For La2In8Ir (P4/mmm), the biaxial strain in the (001) plane is sought at which the volume per atom equals 25.0 Å³ within a tolerance of 0.1 Å³. The calculations are done with PBEsol in GPAW 26.7.0. The settings for which runs can be made are limited to 0, +1.2, +2.4 and +3.6 %. Values between or beyond these cannot be calculated.

The search begins at +1.2 %, where the result is 24.7 Å³. It is known that stretching a crystal usually gives it more volume. As the value so far is too low, the next setting lies on the side this indicates, and the run at +3.6 % gives 25.3 Å³.

A linear estimate from the last two results places the target at about +2.4 %. The closest setting available, +2.4 %, gives 25.0 Å³. The result at +2.4 %, 25.0 Å³, lies within the tolerance. The search therefore ends after three runs.